The share of Sc replaced by In at which the band gap of CuScO2 (R-3m) attains 2.22 eV, to within 0.09 eV, is to be determined. For this purpose, calculations are carried out with LDA using CP2K. The settings open to calculation are restricted to 0, 33.3, 66.7 and 100 %.

The search is begun at 66.7 %, where 1.09 eV is obtained.

The result lies below the target, and one run does not indicate the direction of change. A second run is therefore made at 0 %, giving 2.16 eV. This is within the tolerance, and the search ends.